## Selection of a crystal with a prescribed work function from films with (110) faces

Calculations with r2SCAN in GPAW 26.7.0 are used to find, among 14 films with (110) faces, one whose work function equals 4.87 eV within 0.04 eV. One candidate is calculated at a time.

Earlier calculations give the following values of mean nearest-neighbour distance for the candidates.

| candidate | crystal structure | film | mean nearest-neighbour distance (Å) |
|---|---|---|---|
| CdAg(110) | CsCl type | 4.7 Å | 2.895 |
| GaFe(110) | CsCl type | 10.2 Å | 2.551 |
| RuGe(110) | CsCl type | 8.5 Å | 2.558 |
| NbP(110) | I4_1md | 4.7 Å | 2.488 |
| TiTaSi4(110) | F222 | 6.2 Å | 2.442 |
| Li(110) | bcc | 12.1 Å | 2.949 |
| AlCuRu(110) | half-Heusler | 4.0 Å | 2.426 |
| In2Ge(110) | antifluorite | 9.5 Å | 2.907 |
| CdO(110) | rock salt | 5.0 Å | 2.302 |
| VWSi2Ge2(110) | P4/mmm | 6.8 Å | 2.531 |
| Ta(110) | bcc | 13.9 Å | 2.809 |
| MgScGa(110) | half-Heusler | 6.8 Å | 2.750 |
| PtRu(110) | P4/mmm | 9.5 Å | 2.646 |
| FeSi(110) | CsCl type | 5.8 Å | 2.359 |

Earlier results for films with (110) faces show that those with a larger mean nearest-neighbour distance mostly have a smaller work function. This guides the choice of the next candidate.

TiTaSi4(110) is taken first. Its work function comes out as 4.22 eV. Since the result is below target, CdO(110) is chosen for its smaller mean nearest-neighbour distance of 2.302 Å. It gives 4.87 eV. The search therefore ends with this crystal, having required two runs in total.